Screening crystals of space group C2 by minimum direct gap

To find which of 11 crystals of space group C2 comes within 0.1 eV of a minimum direct gap of 1.4 eV, I ran PBEsol in VASP for one candidate at a time. Previous calculations provide the mean nearest-neighbour distance for all candidates, as follows:

| candidate | mean nearest-neighbour distance (Å) |
|---|---|
| HfTiSe2S2 | 2.32 |
| V2ZnO6 | 1.74 |
| Sc2B3N5 | 1.61 |
| Pb3P2O8 | 1.75 |
| Ga4Te3Se3 | 2.49 |
| Si3SnO8 | 1.65 |
| ZrSi4GeO12 | 1.65 |
| ZnGa2Se2S2 | 2.33 |
| LiAlAs2O7 | 1.74 |
| Li2Ga2TeO3 | 1.95 |
| Sc2GaInB2N6 | 1.70 |

Earlier results for crystals of space group C2 show that those with a larger mean nearest-neighbour distance mostly have a smaller minimum direct gap. I used this to choose the candidates. For V2ZnO6, the first candidate, the result is 2.5 eV. Too high. I moved to a larger mean nearest-neighbour distance with Li2Ga2TeO3 (1.95 Å), which gives 1.9 eV. The result is above the target, so I took ZnGa2Se2S2, with a larger mean nearest-neighbour distance of 2.33 Å. It gives 1.8 eV. The value is too high, so a larger mean nearest-neighbour distance is needed. Ga4Te3Se3, at 2.49 Å, gives 0.5 eV. The search is finished without a match. Going by the results so far and the rule that guided the search, the mean nearest-neighbour distance of the wanted crystal should lie between 2.33 Å and 2.49 Å, and none of the untried candidates lies in that range. The closest result was that of ZnGa2Se2S2, at 1.8 eV. This took four runs in total.